# Screening of crystals that contain zinc for a target band gap

Which of 10 crystals that contain zinc has a band gap of 0.58 eV within 0.09 eV? Candidates are calculated one after the other with PBE+D3(BJ) in VASP. Values of formation energy for each candidate, from earlier calculations, are listed below.

| candidate | formation energy (eV/atom) |
|---|---|
| ZnSnN2 (R3m) | 0.0574 |
| ZnGeS3 (R3m) | −0.3771 |
| Zn5CdS6 (Amm2) | −0.5236 |
| MgZnAsI (P3m1) | −0.5219 |
| ZnCdTeSe (Pmm2) | −0.3038 |
| Zn2PBr (R3m) | −0.4083 |
| ZnS (zinc blende) | −0.8666 |
| ZnCdNCl (P3m1) | −0.1107 |
| ZnIn6SiN8 (P3m1) | −0.1349 |
| ZnGa2S4 (P-42m) | −0.8204 |

The selection uses a trend from earlier results for crystals that contain zinc: where the formation energy is higher, the band gap is mostly smaller.

ZnIn6SiN8 is calculated first and gives 0.00 eV. Below target. Next is ZnGeS3, with a lower formation energy (−0.3771 eV/atom). Result: 0.00 eV. The result falls short of the target. The next candidate has a lower formation energy: MgZnAsI (−0.5219 eV/atom), which gives 0.55 eV. This crystal is the one sought, and the search ends.